Log: screening crystals of space group R-3 by band gap

Target: a band gap of 5.5 eV, within 0.2 eV, among 10 crystals of space group R-3. Calculations are PBEsol in CP2K, one candidate per run. Before these runs, the structures were relaxed with PBE.

For each candidate I already have the mean atomic mass:

| candidate | mean atomic mass (u) |
|---|---|
| Cr2S3 | 40.03 |
| MgGeO3 | 28.99 |
| Rb2LiOs2O6 | 59.48 |
| La2ScTiO6 | 46.66 |
| Y2MnAlO6 | 35.57 |
| CdCoO3 | 43.87 |
| GePbB2O6 | 39.74 |
| La2HfPbO6 | 75.95 |
| Li8HfO6 | 22.00 |
| KNbO3 | 36.00 |

For crystals of space group R-3, earlier results suggest that when the mean atomic mass is higher, the band gap is mostly smaller. That guides my next pick. Starting with Cr2S3, I get a band gap of 0.3 eV. To bring the value up I chose Li8HfO6, whose mean atomic mass of 22.00 u is lower. Its result is 5.4 eV. Good enough: this crystal meets the target, and it took two runs.